BeO (wurtzite): the biaxial strain in the (0001) plane at which a target volume per atom is reached

For BeO (wurtzite), the biaxial strain in the (0001) plane is to be found at which the volume per atom comes to 6.991 Å³, with a tolerance of 0.010 Å³. The runs are done with MACE-MPA-0 in MACE. Runs may be carried out at -1, -0.5, 0, +0.5 and +1 %, and at no other settings.

The first run is made at +1 %, and 7.185 Å³ is obtained. Because stretching a crystal usually gives it more volume, a value that is too high indicates on which side the next setting should lie. The setting 0 % was taken and yielded 7.070 Å³. From a straight line through the last two results, the target is expected near -0.69 %. The run is made at -0.5 % and gives 7.013 Å³. The search is continued in the same direction, to -1 %. This gives 6.955 Å³. Between the neighbouring settings -1 % and -0.5 % the target of 6.991 Å³ is crossed, yet neither result falls within the tolerance. The best result, 7.013 Å³, was obtained at -0.5 %. If a straight line is drawn between the two results, 6.991 Å³ is reached at about -0.69 %.